We ask what biaxial strain in the (001) plane brings the density of Ni4Mo (I4/m) to 9.38 g/cm³, allowing a deviation of 0.01 g/cm³. The answer is sought through calculations with PET-OMat-S in UPET 0.3.1. At our disposal are runs at the settings 0, +0.5, +1 and +1.5 % and at no others, and it is within this set that the answer has to be found.

At +0.5 %, the starting point, the result is 9.42 g/cm³. It is known that stretching a crystal usually lowers its density. With the current value too high, this fixes the side on which the search must continue, and the run with +1.5 % returned 9.34 g/cm³. A straight line through the last two runs reaches the target at about +1.00 %. The nearest available setting is +1 %, which gives 9.38 g/cm³. This meets the target 9.38 g/cm³ within the tolerance, which concludes the search after three runs.

The runs described above are collected in the following table in the order in which they were carried out.

| strain (%) | density (g/cm³) |
|---|---|
| 0.5 | 9.42 |
| 1.5 | 9.34 |
| 1 | 9.38 |